For RbZn4As3 (P4/mmm), we look for the strain along [110] under uniaxial stress that brings the volume per atom to 22.983 Å³, allowing a tolerance of 0.009 Å³. Each run is a calculation with rev-vdW-DF2 in CP2K. We should keep in mind that runs can only be made at the following settings: -1.6, -0.8, 0, +0.8 and +1.6 %.

The first calculation is done at 0 %. It gives 22.890 Å³. The value so far is too low. Since stretching a crystal usually gives it more volume, the next setting should lie on the side this indicates, and so we take +0.8 %, which gives 22.935 Å³.

If we draw a straight line through the last two points, it meets the target near +1.65 %. We take +1.6 %, the closest setting we have, and obtain 22.988 Å³. The result is close enough to the target of 22.983 Å³, and no further runs are needed.